**LiNbO2 (P6_3/mmc): pressure required for a target lattice parameter c**

At which pressure does the lattice parameter c of LiNbO2 (P6_3/mmc) come to 10.3308 Å, within 0.0300 Å? This is determined with PBEsol in Quantum ESPRESSO 7.5. The accessible settings are limited to 0, 4, 8 and 16 GPa.

At 0 GPa, the first run yields 10.3928 Å.

As pressure usually shortens the lattice parameters and the result so far is too high, the search moves to 4 GPa, giving 10.2595 Å. Between the neighbouring settings 0 GPa and 4 GPa the result passes the target of 10.3308 Å, yet neither run is within tolerance. The nearest result is 10.3928 Å, from 0 GPa. Interpolating linearly gives about 1.9 GPa for the target.